The band gap of crystals of space group Pm-3m that contain sulfur: a search for a given value

To identify which of 9 crystals of space group Pm-3m that contain sulfur reaches a band gap of 2.60 eV within 0.10 eV, the band gap is calculated candidate by candidate with HSE06@PBE as implemented in GPAW. The calculations were carried out on structures that had already been relaxed with PBE.

The mean atomic mass is already known for each candidate and is listed in the following table.

```
candidate  mean atomic mass (u)
Li8SO3                       11
K8Se3S                       48
Li8SeS3                      19
Li8S3O                       14
Rb8SeS3                      72
Pb4SeS3                     125
Rb8Se3S                      79
Mg3CdS4                      39
K8SeS3                       41
```

Earlier results for crystals of space group Pm-3m that contain sulfur show that those with a higher mean atomic mass mostly have a smaller band gap. This trend was used to guide the choice of candidates.

For Pb4SeS3, the first crystal calculated, the band gap comes out as 0.83 eV. To raise the result, a crystal with a lower mean atomic mass is selected: Rb8Se3S (79 u). Its calculation yields 2.65 eV. This crystal meets the target within the tolerance and is thus the one being looked for.